Aim: the pressure that brings the effective hole mass of TiO2 (P4_2/mnm) to 2.5 mₑ, within 0.1 mₑ. Method: PBEsol in Quantum ESPRESSO. My calculations are restricted to the settings 0, 3, 6 and 12 GPa, so I cannot evaluate any value in between.

My first calculation is at 0 GPa, with a result of 2.9 mₑ. The first run, at the extreme end of the available settings, gave a result that was too high, so only the settings on one side of it remain. I continue with 6 GPa, which gives 2.5 mₑ. This is within the tolerance, so I stop here.